# Finding the right pressure for a chosen volume per atom in LiZnPS4 (I-4)

The aim is to find the pressure that gives LiZnPS4 (I-4) a volume per atom of 21.278 Å³, within 0.060 Å³. This is worked out with a series of calculations using PBE in CP2K 2026.2. The possible settings are 0, 0.5, 1 and 2 GPa. Runs at other values are not an option.

At 0 GPa, the first calculation comes out at 21.937 Å³.

With the current value too high, we can use a simple physical fact. Pressure lowers the volume per atom. Following this, the search moves to 1 GPa and obtains 21.243 Å³. This is close enough to the target of 21.278 Å³, and the search stops.